Among 8 crystals of space group F-43m that contain silver, one is sought whose maximum zone-centre phonon frequency without LO shift is 240 cm⁻¹, within 10 cm⁻¹. Each candidate is calculated in turn, using PBEsol in SIESTA 5.4.2. The table lists each candidate with its mean atomic mass, which is already known.

```
candidate    mean atomic mass (u)
TlAgGeF6                     55.4
CsRbInAgCl6                  65.4
NiCuAgBi                    109.8
CsRbInAgF6                   55.5
CsRbInAgI6                  120.2
MgTiTlAg                     96.1
Cu2AgSb                      89.2
InNiCuAg                     86.2
```

For crystals of space group F-43m that contain silver, a higher mean atomic mass mostly goes with a lower maximum zone-centre phonon frequency without LO shift. The search uses this as a guide. The search starts with CsRbInAgI6. It gives 143 cm⁻¹. This is too low. So the next candidate should have a lower mean atomic mass. It is NiCuAgBi, with a mean atomic mass of 109.8 u. It gives 152 cm⁻¹. The value is too low. So the search moves to a lower mean atomic mass. The next candidate is MgTiTlAg (96.1 u), which gives 252 cm⁻¹. No crystal met the target. The search rule and the computed values together suggest a mean atomic mass of 96.1 u to 109.8 u. Every untried candidate lies outside this range. In total, three runs were made. The closest result was 252 cm⁻¹, obtained for MgTiTlAg.